Among 12 crystals of three elements, the search looks for one with a minimum direct gap of 1.04 eV, within 0.03 eV. Each candidate is calculated separately with PBE in CP2K. The crystal structures were relaxed beforehand with a different method, PBE+D3(BJ). The mean atomic mass of each candidate is already known and is listed below.

| candidate | mean atomic mass (u) |
|---|---|
| HfPbN2 (P3m1) | 103 |
| WSeS (Imm2) | 98 |
| W4Se3S5 (P3m1) | 94 |
| TaSbCl8 (Cmmm) | 59 |
| HfCdCl6 (R3) | 63 |
| WSeS (P6_3mc) | 98 |
| MoTeS (P6_3mc) | 85 |
| W4Se7S (P3m1) | 110 |
| Bi2S2O (P4/nmm) | 100 |
| ZrTiI8 (C2) | 115 |
| WMoS4 (Pm) | 68 |
| W2Te3Se (P-3m1) | 138 |

In crystals of three elements, the minimum direct gap is mostly smaller when the mean atomic mass is higher, as earlier results show. The search uses this trend to pick candidates.

1. For WSeS (Imm2), the first candidate, the result is 1.38 eV.
2. To lower the result, the search moves to a higher mean atomic mass, choosing W4Se7S (110 u). Its result is 1.10 eV.
3. From the last two results, a linear estimate puts the target at about 113 u in mean atomic mass. Among those left, ZrTiI8 is nearest at 115 u, and its result is 1.05 eV.

The value meets the target 1.04 eV within the tolerance, so this crystal is the result of the search.